The aim was a band gap of 2.5 eV for SiGe3 (P6_3mc), within 0.1 eV, by adjusting the thickness of a hydrogen-capped film with (10-10) faces. All runs were HSE06 calculations in VASP. The structures had already been relaxed with PBEsol before any of these calculations. The calculations can only be run at 3.4, 6.9, 10.3 and 13.7 Å.

To begin with I did a run at 6.9 Å and got 1.8 eV. This falls short of the target. With only one point it is unclear in which direction to move, so the next run was at 10.3 Å, which gave 1.5 eV. Moving that way made matters worse, so the next run was on the other side, at 3.4 Å, and it came out at 2.5 eV. That falls within the tolerance, so no further runs were needed.